**Screening crystals that contain cadmium for a target Young's modulus**

This search looks for a crystal with a Young's modulus of 18.3 GPa, within 4.0 GPa, among 11 crystals that contain cadmium. Each candidate is calculated separately with SevenNet-0 as implemented in SevenNet 0.13.0.

Earlier calculations give the following values of formation energy for the candidates.

<table>
<tr><th>candidate</th><th>formation energy (eV/atom)</th></tr>
<tr><td>CdRh2Ge3 (Fmm2)</td><td>−0.379</td></tr>
<tr><td>MgZn2CdTe4 (Cm)</td><td>−0.588</td></tr>
<tr><td>CdPbTeSe (R3m)</td><td>−0.456</td></tr>
<tr><td>CdSnO3 (R32)</td><td>−1.434</td></tr>
<tr><td>MgHfCdGeO6 (R3)</td><td>−2.311</td></tr>
<tr><td>Cd2AsI (P3m1)</td><td>−0.326</td></tr>
<tr><td>HfCdN2 (P3m1)</td><td>−0.789</td></tr>
<tr><td>Cd2SnTe2Se (Imm2)</td><td>−0.373</td></tr>
<tr><td>MgZn2Cd2O5 (Cm)</td><td>−1.515</td></tr>
<tr><td>Cd3HgSe2S2 (P3m1)</td><td>−0.508</td></tr>
<tr><td>HfCd2SiN4 (Pc)</td><td>−0.650</td></tr>
</table>

Among crystals that contain cadmium, a higher formation energy has in earlier results mostly gone with a lower Young's modulus, and the choice is made accordingly.

1. For the first candidate, Cd3HgSe2S2, the Young's modulus comes out as 36.7 GPa.
2. This is above the target, so a crystal with a higher formation energy is taken next: Cd2AsI, with a formation energy of −0.326 eV/atom. It gives 16.4 GPa.

The result agrees with the target of 18.3 GPa within the tolerance, and this crystal is therefore the one that was sought.